**Determination of the biaxial strain in the (001) plane that gives Ga5InN6 (Cm) a prescribed minimum direct gap**

The minimum direct gap of Ga5InN6 (Cm) depends on the biaxial strain in the (001) plane. The setting at which it reaches 0.995 eV, within 0.020 eV, is located here by calculations with LDA in CP2K 2026.2. These calculations start from structures that had been relaxed with PBEsol. The available settings are restricted to 0, +1.5, +3 and +4.5 %, and no intermediate values can be computed.

The initial run is made at 0 %. It gives 1.270 eV. The search began at a setting at the edge of the range, where the value proved too high. This leaves settings on a single side, of which +1.5 % comes next. Its result is 1.199 eV. Drawing a straight line through the two most recent results, one expects the target at roughly +5.8 %. At +4.5 %, the nearest setting to this, the value is 0.793 eV. According to a straight line through the last two points, the target lies at about +3.0 %. Of the available settings, +3 % is nearest. It yields 0.995 eV. This value lies within the tolerance, so no further runs are needed.